Suppose we need Si2Ge9Sn (Cm) with a volume per atom of 23.62 Å³, within 0.03 Å³. Which strain along [010] under uniaxial stress achieves this? Calculations with r2SCAN in VASP 6.6.1 will tell. Calculations are available only at the following settings: 0, +1.5, +3 and +4.5 %.

A first calculation at +4.5 % returns 23.86 Å³. The value so far is too high. Because stretching a crystal usually gives it more volume, the next setting should lie on the side this indicates, so we try +1.5 %. It gives 23.42 Å³.

Fitting a straight line to the last two results puts the target at roughly +2.9 %. Running at +3 %, the nearest setting, gives 23.64 Å³. We have reached the target of 23.62 Å³ within the tolerance, so we stop.